### Finding a crystal with a chosen ionisation energy among sheets that contain platinum

Using GPAW with r2SCAN, I determine which of 12 sheets that contain platinum has an ionisation energy of 6.464 eV, to within 0.070 eV, by calculating one candidate after another.

Before starting, I collect the known mean nearest-neighbour distance of each candidate from earlier calculations in a table.

| candidate | mean nearest-neighbour distance (Å) |
|---|---|
| Pt2SnSe4S2 | 2.47 |
| Pt2SnS6 | 2.41 |
| PtSnTe4 | 2.74 |
| Pt2SnTe6 | 2.71 |
| HfPt2SnS8 | 2.43 |
| Zr3PtSeS7 | 2.48 |
| PtSe2 | 2.51 |
| Pt2SnTe2Se2S2 | 2.51 |
| ZrPtSe2S2 | 2.47 |
| Pt2SnSe6 | 2.53 |
| PtTe2 | 2.68 |
| PtSn3S8 | 2.47 |

I guide the choice by a trend seen in earlier results for sheets that contain platinum: those with a larger mean nearest-neighbour distance mostly have a lower ionisation energy.

Run 1: PtSnTe4, with an ionisation energy of 5.023 eV. The last value is too low. I continue with Pt2SnTe2Se2S2, whose mean nearest-neighbour distance of 2.51 Å is smaller, and get 5.837 eV. With the result below the target, I go to a smaller mean nearest-neighbour distance and calculate Pt2SnS6 (2.41 Å). It gives 6.457 eV. With this crystal the target is met, and I end the search after three runs.